**Which biaxial strain in the (001) plane gives GaInP2 (P-4m2) the wanted minimum direct gap**

At which biaxial strain in the (001) plane does the minimum direct gap of GaInP2 (P-4m2) come to 0.843 eV, within 0.010 eV? This was answered with PBEsol calculations in Quantum ESPRESSO. Runs were possible only at -1.5, 0, +1.5 and +3 %.

The search started at -1.5 %, which gave 0.960 eV. Since the opening run sat at the edge of the available settings and came out too high, only one direction was left to search. +1.5 % followed and returned 0.845 eV. This met the target: at +1.5 % the result was 0.845 eV, after two runs.